For C (single layer), we look for the biaxial strain in its plane that gives a work function of 4.241 eV within 0.010 eV, using revTPSS calculations in VASP. The setup permits runs at -1, 0, +1 and +2 %. No intermediate or further settings enter the calculation.

We start at +2 % and obtain 4.319 eV.

An extreme setting opens the search, and its result exceeds the target. The remaining candidates therefore all lie on one side. The protocol now runs +1 % and records 4.237 eV.

With this result inside the tolerance around the target of 4.241 eV, the search concludes after two runs.